Aim: find among 14 crystals of three elements one whose longitudinal speed of sound is 3.736 km/s, within 0.200 km/s. Candidates are run one by one with PET-OMat-S in UPET 0.3.1. Values of mean nearest-neighbour distance already calculated for the candidates:

```
candidate  structure  mean nearest-neighbour distance (Å)
Pt4GeSe5        R-3m                               2.6475
ScNbC2          R-3m                               2.2633
FeNi4Pd2        C2/m                               2.5043
Cs3As2I9       P-3m1                               3.1229
Ga5P4N          Imm2                               2.2259
NbNiGe        P6_3mc                               2.4905
VMnAs2         P-3m1                               2.5002
Nb4CN3          P3m1                               2.2143
Li2VSe2        P-4m2                               2.5603
Cu2PdSn       Pmn2_1                               2.7082
V2SiGe        Pmc2_1                               2.4610
CoNiCu2        I-4m2                               2.5154
TiMnSi2         P2_1                               2.3909
Ta8CoNi3        P422                               2.5580
```

Previous results suggest that, for crystals of three elements, the longitudinal speed of sound is mostly lower where the mean nearest-neighbour distance is larger. Candidates are picked with this in mind. First up is CoNiCu2, which gives 5.381 km/s. As the result is above the target, the next candidate should have a larger mean nearest-neighbour distance. Pt4GeSe5, at 2.6475 Å, comes out at 3.663 km/s. That matches the target of 3.736 km/s. Search closed after two runs.